# A search by minimum direct gap among crystals that contain zirconium

The task: among 14 crystals that contain zirconium, find a crystal with a minimum direct gap of 0.74 eV, within 0.10 eV. GPAW with PBEsol calculates one candidate after another. Earlier calculations provide the following values of the volume per atom for the candidates.

```json
[
  {"candidate": "ZrTeO5", "structure": "Amm2", "volume per atom (Å³)": 14.28},
  {"candidate": "CaZr2SnO6", "structure": "P4/mmm", "volume per atom (Å³)": 13.83},
  {"candidate": "Zr3TiSe8", "structure": "I-42m", "volume per atom (Å³)": 23.03},
  {"candidate": "SrZrTiSnO6", "structure": "F-43m", "volume per atom (Å³)": 12.88},
  {"candidate": "ZrHf2Si2GeN8", "structure": "C2", "volume per atom (Å³)": 11.95},
  {"candidate": "Zr3Si3N8", "structure": "Pm", "volume per atom (Å³)": 13.49},
  {"candidate": "ZrHf3O8", "structure": "P-42m", "volume per atom (Å³)": 10.94},
  {"candidate": "ZrHfS4", "structure": "Pc", "volume per atom (Å³)": 19.27},
  {"candidate": "Zr3HfSe8", "structure": "P1", "volume per atom (Å³)": 22.33},
  {"candidate": "ZrPtSi", "structure": "half-Heusler", "volume per atom (Å³)": 18.62},
  {"candidate": "ZrHf3S8", "structure": "P-42m", "volume per atom (Å³)": 19.80},
  {"candidate": "BaZr2SnO6", "structure": "Pmm2", "volume per atom (Å³)": 14.47},
  {"candidate": "ZrHfTi2O8", "structure": "Pmmm", "volume per atom (Å³)": 11.48},
  {"candidate": "Zr4Co4Sb3As", "structure": "P-43m", "volume per atom (Å³)": 17.64}
]
```

The choice follows a trend from earlier results for crystals that contain zirconium: those with a larger volume per atom mostly have a smaller minimum direct gap.

For Zr3HfSe8, the first candidate, the calculated minimum direct gap is 0.60 eV. This is too low, so the next candidate has a smaller volume per atom: ZrHfS4, with 19.27 Å³. It gives 1.22 eV. The result lies above the target. We therefore turn to ZrHf3S8, whose volume per atom of 19.80 Å³ is larger, and obtain 0.77 eV. This crystal is therefore the one the search looks for.